Among 13 films that contain nickel, you look for a work function of 3.480 eV, with a tolerance of 0.060 eV. The calculations run one by one in the unnamed code with r2SCAN.

The table below lists the mean nearest-neighbour distance of each candidate, taken from earlier calculations.

```
candidate             crystal structure                     film  mean nearest-neighbour distance (Å)
NiAuSn8(010)                       C222                   11.6 Å                                2.692
Ti2NiSn(100)                       Ama2                    9.1 Å                                2.524
CoNiSi3Ge(11-20)                      –   8 Å, Co at the surface                                2.321
Th3ZrNi4(100)                         –  14 Å, Zr at the surface                                2.689
Co3Ni5Pt2Si20(11-20)                  –   9 Å, Pt at the surface                                2.308
Zr2Ni(101)                       I4/mcm                   10.0 Å                                2.623
NiSi(001)                         P2_13                   13.4 Å                                2.310
NiRuSi4(101)                     P4/mmm                   12.7 Å                                2.305
NiCu(110)                        P4/mmm                   13.8 Å                                2.448
AlGa8Ni6(10-11)                     R-3                   11.1 Å                                2.378
Ti2CoNi2Si4(11-20)                 P3m1                    5.8 Å                                2.290
Fe6Co5Ni(010)                      Cmmm                    5.9 Å                                2.415
NiPtGe(010)                        Pmmn                   11.0 Å                                2.372
```

The choice follows a trend from earlier results for films that contain nickel. Where the mean nearest-neighbour distance is larger, the work function is mostly smaller.

1. The search begins with Th3ZrNi4(100). The calculation yields a work function of 3.052 eV.
2. Since the value falls short of the target, Zr2Ni(101) comes next, with a smaller mean nearest-neighbour distance of 2.623 Å. It gives 3.517 eV.

That matches the target of 3.480 eV, and the search ends after two runs.